Among 13 crystals of two elements, I look for one whose effective hole mass is 1.25 mₑ within 0.04 mₑ. Each candidate gets its own r2SCAN+D3(BJ) calculation in GPAW.

The table gives the band gap of each candidate, taken from earlier calculations.

| candidate | structure | band gap (eV) |
|---|---|---|
| ZnSe | wurtzite | 2.0 |
| CdSe | wurtzite | 1.1 |
| HgS | Pnma | 1.8 |
| GaTe | R3m | 0.6 |
| MgCl2 | R-3m | 6.4 |
| GaP | R-3m | 1.0 |
| HgI2 | P4_2/nmc | 1.6 |
| ZrS2 | CdI2 type | 1.2 |
| CuI | zinc blende | 1.7 |
| MgCl2 | CdI2 type | 6.4 |
| ZrI4 | P2/c | 2.1 |
| GaSe | C2/m | 1.1 |
| HgS | P3_221 | 1.6 |

I choose the next candidate using a trend seen earlier for crystals of two elements: where the band gap is larger, the effective hole mass is mostly larger as well.

The first candidate is ZnSe, with an effective hole mass of 0.34 mₑ. Below the target. A crystal with a larger band gap comes next, MgCl2 (R-3m) with 6.4 eV, giving 1.25 mₑ. The result lies within the tolerance, so this crystal is the one sought.